This part of the data set asks which of 14 crystals of space group C2/m has a mean nearest-neighbour distance of 2.556 Å, within 0.030 Å. The mean nearest-neighbour distance is calculated for one candidate at a time with PBEsol in SIESTA 5.4.2. For every candidate, the mean atomic mass is already known. It is given in the following table.

<table>
<tr><th>candidate</th><th>mean atomic mass (u)</th></tr>
<tr><td>Ni3Te4</td><td>98.1</td></tr>
<tr><td>NiCu2</td><td>61.9</td></tr>
<tr><td>RhRu5</td><td>101.4</td></tr>
<tr><td>In4SiO8</td><td>47.3</td></tr>
<tr><td>Hf2SiN3</td><td>71.2</td></tr>
<tr><td>Ba4ScNbSe8</td><td>94.2</td></tr>
<tr><td>YSc4InN6</td><td>39.0</td></tr>
<tr><td>Ca2LaTaO6</td><td>49.6</td></tr>
<tr><td>TiNbN2</td><td>42.2</td></tr>
<tr><td>Y4SiO8</td><td>39.4</td></tr>
<tr><td>MgHgSe10</td><td>84.6</td></tr>
<tr><td>Cd2Sn2Te3Se</td><td>115.5</td></tr>
<tr><td>Mg4ZnSe5</td><td>55.7</td></tr>
<tr><td>TiTaC2</td><td>63.2</td></tr>
</table>

Earlier results for crystals of space group C2/m show that those with a higher mean atomic mass mostly have a larger mean nearest-neighbour distance. This guides the choice of candidates.

The search starts with TiNbN2, whose mean nearest-neighbour distance turns out to be 2.137 Å. The last result is too low, so a crystal with a higher mean atomic mass is next: Hf2SiN3, whose mean atomic mass is 71.2 u. It gives 2.053 Å. Hf2SiN3 did not follow the rule of thumb: its result lies further from the target. The mean atomic mass is therefore not all that matters. The search goes on. To bring the result up, the search picks a crystal with a higher mean atomic mass: RhRu5 (101.4 u). It gives 2.642 Å. By a linear estimate from the last two results, the target corresponds to a mean atomic mass near 97.0 u. The closest remaining candidate is Ni3Te4 (98.1 u), which yields 2.601 Å. Too high, so the next choice is Ba4ScNbSe8, whose mean atomic mass is lower (94.2 u). The result is 2.746 Å. With Ba4ScNbSe8, the result went the wrong way. This shows that the mean atomic mass is not the only factor, and the search continues from here. To bring the result down, the search picks a crystal with a lower mean atomic mass: MgHgSe10 (84.6 u). It gives 2.548 Å. At 2.548 Å, the value for MgHgSe10 is close enough to 2.556 Å, and the search stops after six runs.